Finding the strain along [001] under uniaxial stress at which GaP (zinc blende) reaches a target mean nearest-neighbour distance

The question: at which strain along [001] under uniaxial stress does the mean nearest-neighbour distance of GaP (zinc blende) reach 2.4018 Å, within 0.0006 Å? We answer it with PW91 calculations in GPAW. The setting is limited to a fixed set. It can take 0, +1.2, +2.4 and +3.6 %, and nothing in between.

We start at 0 %. The result is 2.3981 Å.

We try +1.2 % next, because the value is too low and stretching a crystal usually moves its atoms apart. The run gives 2.4019 Å. Close enough. The search stops after two runs.